### Finding a crystal with a given density of states near the Fermi level among crystals of space group Fmmm that contain tungsten

Goal: a density of states near the Fermi level of 1.210 states/eV per atom (tolerance 0.007 states/eV per atom) among 9 crystals of space group Fmmm that contain tungsten. Method: LDA in FLEUR MaX-R8.1, one candidate per run. Structural relaxation was done separately, with PBE, before these runs.

The table below lists the mean atomic mass of each candidate, which was already known.

```json
[
  {"candidate": "AlW6", "mean atomic mass (u)": 161.4},
  {"candidate": "NbW2", "mean atomic mass (u)": 153.5},
  {"candidate": "TaW6", "mean atomic mass (u)": 183.4},
  {"candidate": "TiW6", "mean atomic mass (u)": 164.4},
  {"candidate": "Nb2W3", "mean atomic mass (u)": 147.5},
  {"candidate": "W3Mo2", "mean atomic mass (u)": 148.7},
  {"candidate": "Ti2W3", "mean atomic mass (u)": 129.5},
  {"candidate": "TaW2", "mean atomic mass (u)": 182.9},
  {"candidate": "Ta2W3", "mean atomic mass (u)": 182.7}
]
```

Among crystals of space group Fmmm that contain tungsten, earlier results indicate that a higher mean atomic mass usually comes with a lower density of states near the Fermi level. This tells me which candidate to try. Starting candidate: NbW2, result 0.463 states/eV per atom. To bring the value up, I picked Ti2W3, with a lower mean atomic mass (129.5 u), and got 1.205 states/eV per atom. This is the crystal the search was meant to find, and no further candidates need checking.